# Search over pressure for a target density in SrCaTi2O6 (I-42m)

Using VASP with LDA, we locate the pressure at which SrCaTi2O6 (I-42m) reaches a density of 4.863 g/cm³ to within 0.007 g/cm³. The available settings are limited to 0, 2, 4 and 6 GPa.

Our starting point is 0 GPa, with a result of 4.766 g/cm³.

So far the result is too low. From physics, pressure raises the density. This points to 2 GPa, and the run gives 4.814 g/cm³.

The last two runs define a straight line that meets the target at about 4.0 GPa. We therefore calculate at 4 GPa, the nearest option, which gives 4.861 g/cm³.

This lies within the tolerance of the target, and the search ends here.